### Screening crystals that contain hafnium for a specified formation energy

The search covers 13 crystals that contain hafnium, of which one with a formation energy of -3.233 eV/atom, to within 0.100 eV/atom, is required. Each candidate is calculated individually with PBE in Quantum ESPRESSO. For each candidate, the mean nearest-neighbour distance has been determined in earlier calculations. These values are collected below.

| candidate | structure | mean nearest-neighbour distance (Å) |
|---|---|---|
| Hf2NbMoSi4 | Pmmm | 2.61 |
| HfWO4 | I-4m2 | 2.02 |
| HfSiO4 | I4_1/a | 1.75 |
| SrHfAl2O6 | P4/mmm | 1.99 |
| ZrHfC2 | R-3m | 2.34 |
| Hf2CN | P-3m1 | 2.30 |
| Hf2GeO6 | Immm | 2.14 |
| Hf2PC | P-3m1 | 2.42 |
| BaSrHfNbO6 | Pmmm | 2.22 |
| HfTiO4 | Pc | 1.92 |
| Hf2Mo2CN3 | P3m1 | 2.23 |
| HfNb2Mo2C5 | Imm2 | 2.22 |
| HfTiTaN3 | Imm2 | 2.18 |

For crystals that contain hafnium, earlier results suggest that a larger mean nearest-neighbour distance usually accompanies a higher formation energy, and the candidates are chosen with this in mind.

The search begins with HfNb2Mo2C5, whose formation energy is calculated to be -0.404 eV/atom. Being too high, this value points to a crystal with a smaller mean nearest-neighbour distance. HfTiO4, with 1.92 Å, is calculated next and gives -3.266 eV/atom. This crystal is therefore the one sought, and the search ends.